One candidate at a time, the effective electron mass of 12 crystals that contain niobium is calculated with PBEsol in VASP until one lies within 0.040 mₑ of 0.458 mₑ.

Earlier calculations give the band gap of each candidate, as listed below.

```
candidate           structure  band gap (eV)
NbCoGe           half-Heusler          1.085
Ta3NbO10                 Amm2          2.665
TaNbS5                   P2/m          0.457
NbAu3Se4                P-43m          0.414
KNaTaNbO6               F-43m          1.828
ScNbO4                 P2_1/c          2.232
Li2Nb2PbO7             I4/mmm          1.574
TaNb3Al4O16              Immm          1.492
Zr2NbAlO8                 I-4          2.959
Nb2Te2O9                 Fdd2          2.811
NbTlF8                   Amm2          1.667
Ba3Sr2Ta2Nb2O15          P3m1          3.046
```

In earlier results for crystals that contain niobium, the effective electron mass is mostly larger where the band gap is larger. This is used to choose the next candidate.

The first candidate is TaNbS5, with an effective electron mass of 0.408 mₑ.

With the result too low, NbCoGe is chosen for its larger band gap of 1.085 eV. It yields 0.236 mₑ.

Against the rule of thumb, NbCoGe takes the result further from the target. The band gap alone does not decide, and the search goes on. Since the result is below the target, the next candidate has a larger band gap. The choice is NbTlF8 (1.667 eV), which gives 0.477 mₑ.

Thus the crystal being looked for is found after three runs.